I searched 13 crystals that contain zinc for a mean nearest-neighbour distance of 2.801 Å within 0.030 Å. The mean nearest-neighbour distance of each candidate was computed individually with SevenNet-l3i5 in SevenNet 0.13.0. The candidates and their known mean atomic masses are as follows.

| candidate | mean atomic mass (u) |
|---|---|
| ZnPbTe2 (P3m1) | 131.94 |
| MgZnCdS2O (Cmc2_1) | 47.04 |
| MgZnTe2 (P-4m2) | 86.22 |
| MgZnSn2O6 (R3) | 42.31 |
| MgZnTe2 (R3m) | 86.22 |
| ZnAu (CsCl type) | 131.18 |
| ZnCdHgS3 (Imm2) | 79.09 |
| MgZn2Te3 (P3m1) | 89.64 |
| ZnGeO2 (R-3m) | 42.50 |
| Mg2Zn2CdO5 (R3m) | 37.18 |
| Zn2Fe3Au (P-3m1) | 82.54 |
| ZnSnSbP (I2_12_12_1) | 84.21 |
| ZnHgO2 (P3m1) | 74.49 |

In earlier results for crystals that contain zinc, those with a higher mean atomic mass mostly had a larger mean nearest-neighbour distance. I relied on this when choosing the next candidate.

A first calculation for MgZnSn2O6 gave 2.061 Å. This is too low, so I turned to a crystal with a higher mean atomic mass: ZnAu, whose mean atomic mass is 131.18 u. It gave 2.765 Å. The value was too low. ZnPbTe2 has a higher mean atomic mass (131.94 u) and gave 2.798 Å. That places the crystal within the tolerance, and the search among the candidates ended there.